## Searching crystals of space group R3m for a given Young's modulus

The question here is which of 10 crystals of space group R3m reaches a Young's modulus of 89 GPa, within 7 GPa. Candidates are calculated one after the other with PET-OMat-S, using UPET. The table below lists the volume per atom of each candidate, taken from earlier calculations.

```
candidate,volume per atom (Å³)
Al2GaIn2N5,12.95
Al5Sb2As2P,25.51
HfTi3CN3,10.34
Si3Ge2Sn5,28.79
GaIn3SbAs3,29.74
Al2Cu2Pt,14.04
Al2Ga2InN5,12.12
GaInAsP,25.13
In4Sb2PN,28.30
AlNiCu3,12.20
```

Among crystals of space group R3m, earlier results suggest that the Young's modulus mostly falls as the volume per atom rises. The search uses this to choose the next candidate. In4Sb2PN is calculated first, with a result of 23 GPa. Too low, so the next choice is GaInAsP, whose volume per atom is smaller (25.13 Å³). The result is 85 GPa. This is the crystal that was looked for, found after two runs.